Which of 10 crystals that contain oxygen has a refractive index of 2.163, within 0.030? Candidates are calculated one at a time with PBEsol in VASP.

From earlier calculations, the minimum direct gap of each candidate is known. The values are given in the following table.

| candidate | minimum direct gap (eV) |
|---|---|
| La2TiPbO6 (R-3) | 2.1 |
| SiCO4 (I4_1md) | 4.9 |
| Ca2TiSiO6 (P4/mmm) | 2.4 |
| GeSnO4 (I-4m2) | 1.8 |
| Al2CuAgO4 (P-6m2) | 2.0 |
| SnSiO3 (R-3) | 3.0 |
| TaPO5 (P4/nmm) | 4.2 |
| ScInSi2O7 (C2) | 3.6 |
| LiAlO2 (P6_3/mmc) | 3.9 |
| Be4Se3O (P-43m) | 1.5 |

The choice was guided by earlier results for crystals that contain oxygen, in which a larger minimum direct gap mostly comes with a lower refractive index. The search begins with ScInSi2O7, which gives 1.883. Too low a value calls for a smaller minimum direct gap. The next candidate, Ca2TiSiO6 with 2.4 eV, gives 2.260. A straight line through the last two results puts the target at a minimum direct gap of about 2.7 eV. Of the candidates left, SnSiO3 comes nearest, with 3.0 eV, and it gives 2.147. With this result the search is complete: this crystal is the one required.